Find the share of In replaced by Al that brings the density of GaIn2As3 (Imm2) to 4.84 g/cm³ within 0.05 g/cm³. Calculations use PBE in CP2K 2026.2. Only 0, 25, 50, 75 and 100 % may be used as settings for the runs.

We start at 100 % and obtain 4.05 g/cm³.

Since the first run was already at an end of the range and came out too low, all remaining settings lie on one side. 75 % is next and gives 4.39 g/cm³.

Linearly, the target would lie at about 42 %. The closest setting available is 50 %. It gives 4.70 g/cm³.

Since the last step did not go far enough, 25 % is tried next, giving 4.96 g/cm³.

So no available setting reaches 4.84 g/cm³ within the tolerance: 25 % and 50 % are neighbours whose results lie on either side of it. We settle on 25 %, the closer of the two, with 4.96 g/cm³. By linear interpolation the target corresponds to about 37 %.

The table below lists every run described above, in the order in which it was carried out.

| share replaced (%) | density (g/cm³) |
|---|---|
| 100 | 4.05 |
| 75 | 4.39 |
| 50 | 4.70 |
| 25 | 4.96 |